Calculations with PBEsol, run in SIESTA 5.4.2, are used to find the strain along [001] under uniaxial stress that gives BN (zinc blende) a mean nearest-neighbour distance of 1.572 Å within 0.001 Å. The runs are restricted to the settings 0, +1.2, +2.4 and +3.6 %. Intermediate values cannot be computed.

A first run is made at 0 %. It gives 1.568 Å. It is known that stretching a crystal usually moves its atoms apart. With the current value too low, this points to +2.4 % as the next setting, which gives 1.576 Å. The last two runs, joined by a straight line, point to about +1.2 %. At +1.2 %, the nearest setting available, the result is 1.572 Å. This agrees with the target of 1.572 Å within the tolerance. The search stops.